We searched for the share of Al replaced by In that brings the lattice parameter a of AlN (zinc blende) to 4.7003 Å within 0.0300 Å, using PET-OMat-S in UPET. Runs are available only at 0, 25, 50, 75 and 100 %.

The run at 75 % comes first and gives 4.8810 Å. Since the value is too high and one run leaves the direction open, we test 25 % and get 4.5591 Å. A straight line through the last two runs reaches the target near 47 %. The nearest available setting, 50 %, gives 4.7171 Å. That is within tolerance, so no further run is needed. The search took three runs.